Target maximum zone-centre phonon frequency without LO shift among crystals of space group P3m1

Which of 14 crystals of space group P3m1 has a maximum zone-centre phonon frequency without LO shift of 332 cm⁻¹, within 6 cm⁻¹? The maximum zone-centre phonon frequency without LO shift is calculated with Stillinger-Weber in LAMMPS, one candidate at a time. Mean nearest-neighbour distance for each candidate, from earlier calculations:

| candidate | mean nearest-neighbour distance (Å) |
|---|---|
| Cd5HgTeSe5 | 2.633 |
| Cd4TeS3 | 2.554 |
| Hg6TeSe3S2 | 2.598 |
| Zn2Cd2TeSe2S | 2.507 |
| Zn6Te2SeS3 | 2.432 |
| Zn3Cd5SeS7 | 2.440 |
| Zn2Cd2Te3Se | 2.629 |
| Zn7CdTe2S6 | 2.398 |
| Zn3Hg3Te5Se | 2.654 |
| Cd6Te3Se2S | 2.645 |
| ZnCdSe2 | 2.494 |
| Zn5Hg3S8 | 2.371 |
| Zn3Cd3Se5S | 2.478 |
| Hg2TeS | 2.603 |

Earlier results for crystals of space group P3m1 show that those with a larger mean nearest-neighbour distance mostly have a lower maximum zone-centre phonon frequency without LO shift. This guides the choice.

1. The first run, for Zn3Cd3Se5S, gives 420 cm⁻¹.
2. The result is too high. Hg2TeS, with the larger mean nearest-neighbour distance of 2.603 Å, follows and gives 329 cm⁻¹.

This matches 332 cm⁻¹ within the tolerance, so this crystal is the one looked for.